Which of 14 crystals that contain aluminium has a minimum direct gap of 1.5 eV within 0.2 eV? To answer this, candidates were calculated one after another using G0W0@PBE as implemented in VASP. All calculations used structures that had been relaxed beforehand with PBEsol.

The table below lists the candidates together with their mean atomic mass, which is known in advance.

```json
[
  {"candidate": "Al2InAs3 (P3m1)", "mean atomic mass (u)": 65.59},
  {"candidate": "ScAl3N4 (P-43m)", "mean atomic mass (u)": 22.74},
  {"candidate": "Al2Ga4AsP5 (Pmm2)", "mean atomic mass (u)": 46.89},
  {"candidate": "LaAlO3 (R-3c)", "mean atomic mass (u)": 42.78},
  {"candidate": "Al3GaP4 (Cm)", "mean atomic mass (u)": 34.32},
  {"candidate": "Al3SbAsP (Cm)", "mean atomic mass (u)": 51.43},
  {"candidate": "TaAlO4 (I-4m2)", "mean atomic mass (u)": 45.32},
  {"candidate": "AlB2PN2 (I-4m2)", "mean atomic mass (u)": 17.93},
  {"candidate": "Ba2TaAlO6 (Fm-3m)", "mean atomic mass (u)": 57.86},
  {"candidate": "AlTlSe2 (I4/mcm)", "mean atomic mass (u)": 97.33},
  {"candidate": "ScAl2Ga3N6 (P31m)", "mean atomic mass (u)": 32.68},
  {"candidate": "AlIn2P3 (P3m1)", "mean atomic mass (u)": 58.26},
  {"candidate": "Al4Bi2SbP (Pmm2)", "mean atomic mass (u)": 84.83},
  {"candidate": "TaAlO4 (C2/m)", "mean atomic mass (u)": 45.32}
]
```

For crystals that contain aluminium, earlier calculations indicate that the minimum direct gap is mostly smaller where the mean atomic mass is higher. This relation informed the order in which candidates were examined. The first calculation, for LaAlO3, yields a minimum direct gap of 5.9 eV. Since the result is too high, a candidate with a higher mean atomic mass was selected, namely AlTlSe2 (97.33 u), which gives 1.1 eV. A straight line through the last two results puts the target at a mean atomic mass of about 92.78 u. Of the remaining candidates, Al4Bi2SbP comes closest (84.83 u), and it gives 0.8 eV. The result for Al4Bi2SbP moved away from the target, contrary to the rule of thumb, so the mean atomic mass is evidently not the only factor. Being below the target, this result points to a lower mean atomic mass. Al2InAs3, with 65.59 u, was therefore calculated next and gives 1.6 eV. This crystal meets the requirement, and no further candidates were examined.